Screening crystals of space group P-3m1 by degree of spin polarisation near the Fermi level

Here, 9 crystals of space group P-3m1 are candidates. One of them should have a degree of spin polarisation near the Fermi level of 50 %, within 2 %. The candidates are calculated one by one with PBEsol, using GPAW 26.7.0. Before these calculations, the structures had been relaxed with PBE.

Known values of mean atomic mass are given for all candidates in the following table.

```
candidate	mean atomic mass (u)
NiCu3Ir2	105.63
Co3B	46.90
AlCo3	50.95
Cs2BaTiS4	72.41
CoCu2	62.01
VCrAs2	63.20
Li2CoNiO4	24.44
MnCuTe2	93.42
FePt5	171.87
```

Earlier results are available for crystals of space group P-3m1. They show that those with a higher mean atomic mass mostly have a lower degree of spin polarisation near the Fermi level, and the candidates are chosen accordingly. The first candidate is FePt5. Its degree of spin polarisation near the Fermi level comes out as 1 %. Too low a value is found. Next comes MnCuTe2, whose mean atomic mass is lower, at 93.42 u. The result is 19 %. This is too low. So a crystal with a lower mean atomic mass is taken next: AlCo3, with 50.95 u. It gives 49 %. This is the crystal that was looked for, and the search ends.